To find a crystal with an electron affinity of 3.46 eV (tolerance 0.08 eV) among 13 films with (010) faces, we calculated candidates individually with LDA in GPAW. Structural relaxation had been carried out beforehand with PBEsol.

The band gap of each candidate, known from earlier calculations, is listed in the following table.

```
candidate          crystal structure    film  band gap (eV)
MgZn2CdTe4(010)                   Cm  11.0 Å          1.658
ZrTiPb2O6(010)                  Amm2  12.0 Å          2.301
InI(010)                        Cmcm   6.2 Å          2.028
HfSnS3(010)                     Pnma   7.4 Å          1.515
ZnCdO2(010)                   Pmc2_1   6.0 Å          1.055
SrSnS3(010)                     Pnma   3.9 Å          2.413
Al3InAs4(010)                     Cm   8.2 Å          1.133
AlIn4As2P3(010)                   Cm   8.3 Å          1.217
AlGa2As2P(010)                  Imm2  11.9 Å          0.920
Si2GeN4(010)                  P2_1/m   4.5 Å          0.647
BiSI(010)                       Pnma   8.3 Å          1.844
Bi2Sb2Te3Se3(010)               C2/m   4.2 Å          1.234
GeSnO4(010)                     Cmmm   9.8 Å          0.886
```

Guided by earlier results for films with (010) faces, candidates were chosen on the basis that a larger band gap mostly goes with a smaller electron affinity among them. Starting with ZnCdO2(010), we obtain an electron affinity of 5.43 eV. With the value above the target, we turned to ZrTiPb2O6(010), whose band gap is larger at 2.301 eV, giving 3.46 eV. Since its value matches the target of 3.46 eV within the tolerance, this crystal is the one that was looked for.